Locating the biaxial strain in the (100) plane that yields a desired strain normal to the plane for Ti3O5 (C2/m)

Using VASP with r2SCAN, we search for the biaxial strain in the (100) plane that brings the strain normal to the plane of Ti3O5 (C2/m) to 0.6 % within 0.1 %. Calculations are available only at -1, -0.5, +0.5 and +1 %.

Starting from +0.5 %, the calculation gives -0.5 %. The value obtained so far is too low. It is known that a crystal that is stretched in a plane usually gets thinner across it, so the search moves to -0.5 % and obtains 0.6 %. This lies within the tolerance, and the search ends after two runs.